## Cd2TeS (P-4m2): the biaxial strain in the (001) plane needed for a target mean nearest-neighbour distance

For Cd2TeS (P-4m2), the biaxial strain in the (001) plane is sought that brings the mean nearest-neighbour distance to 2.677 Å, within 0.001 Å, using PET-OMat-S calculations in UPET 0.3.1. Calculations are available only at -0.75, 0, +0.75 and +1.5 %.

The search starts at 0 %, which gives 2.671 Å. It is known that stretching a crystal usually moves its atoms apart. The value so far is too low, so the search continues with +1.5 %, which yields 2.682 Å. A straight line through the two latest results meets the target near +0.82 %, so the next run uses +0.75 % and gives 2.677 Å. The value falls within the tolerance, and no further runs are needed.